Crystals of two elements: matching a target maximum atomic spin moment

Target: a maximum atomic spin moment of 3.311 μB, within 0.080 μB. The candidates are 11 crystals of two elements. Their maximum atomic spin moment is calculated one by one with PBEsol in VASP. Relaxation of the structures was done first, with PBE.

Earlier calculations give the density of states near the Fermi level of each candidate. The table lists them.

| candidate | structure | DOS within 0.2 eV of the Fermi level (states/eV per atom) |
|---|---|---|
| CoRh | WC type | 1.146 |
| Ni5Pd3 | I4/mmm | 1.689 |
| FeNi | CsCl type | 1.632 |
| Co2Au3 | R-3m | 1.167 |
| CeY | R-3m | 3.080 |
| Ni3Pt | Cu3Au type | 1.667 |
| NiPd | R-3m | 1.680 |
| Ni3Pd | Pmmn | 2.053 |
| Co2Ru3 | P-3m1 | 1.474 |
| FeO | NiAs type | 0.810 |
| FeCo7 | P4/mmm | 1.100 |

Among crystals of two elements, a higher density of states near the Fermi level mostly goes with a smaller maximum atomic spin moment. Earlier results show this. The choice of candidate follows from it.

A first calculation for NiPd gives 0.808 μB. The result is below the target. So a crystal with a lower density of states near the Fermi level comes next: FeO, at 0.810 states/eV per atom. It yields 3.301 μB. That is the crystal looked for. No further candidates are needed.